## Searching crystals of space group P1 that contain phosphorus for a set volume per atom

Which of 13 crystals of space group P1 that contain phosphorus had a volume per atom of 23.11 Å³, within 0.60 Å³? We calculated one candidate after another with r2SCAN in VASP.

The mean atomic mass was already known for each candidate and is listed below.

```
candidate	mean atomic mass (u)
Al3Ga5P4N4	38
Zn4AsPH2O10	29
Ga3In3As5P	80
Cd2GeSnAsP3	73
GaIn5As2P4	76
Al3GaPN3	28
Ga5InAs5P	72
Al5In3As4P4	56
Be2SiGeAs2P2	41
AlIn3As2P2	73
AlInPO5	32
Cd2Ge2Bi2AsP	112
PtSi3P2	57
```

We relied on a trend seen earlier for crystals of space group P1 that contain phosphorus, where those with a higher mean atomic mass mostly also had a larger volume per atom.

The first candidate was Ga3In3As5P, with a volume per atom of 25.02 Å³.

This was too high, so the next candidate had a lower mean atomic mass: Cd2GeSnAsP3, at 73 u. It gave 24.65 Å³.

A straight line through the last two results put the target at a mean atomic mass of about 44 u. Of those left, Be2SiGeAs2P2 came nearest, at 41 u, and gave 18.18 Å³.

Following a straight line through the last two points to a mean atomic mass of about 65 u, we chose Ga5InAs5P (72 u). The result was 23.18 Å³.

It met the target of 23.11 Å³, so no further crystals were examined.